**Searching crystals that contain aluminium for a target band gap**

Among 12 crystals that contain aluminium, I search for a band gap of 3.789 eV within 0.200 eV, using WC in GPAW for one candidate after another. I used structures that had been relaxed beforehand with PBE.

For all candidates, the mean atomic mass is known in advance:

```
candidate   structure  mean atomic mass (u)
AlInP2            R3m                    51
V4AlTe8         F-43m                    96
Al4CoRh          R-3m                    45
Al6As5P          P31m                    47
TaAlO4         Cmc2_1                    45
Al5Sb4As          I-4                    70
TiAl2Co2W          Pm                    67
Al2GaInS6          R3                    43
LaLuAl2O6       I-42m                    46
ScAlO3           C2/m                    24
AlInFe2Cu2      P-6m2                    63
AlGaIn2Sb4         Pm                   102
```

I chose candidates with this in mind: among crystals that contain aluminium, earlier results show that the band gap is mostly smaller where the mean atomic mass is higher.

The first candidate is Al5Sb4As, with a band gap of 1.226 eV. That is too low, so I take a crystal with a lower mean atomic mass next: ScAlO3, with 24 u. It gives 3.971 eV. It matches the target of 3.789 eV, so the search ends with this crystal.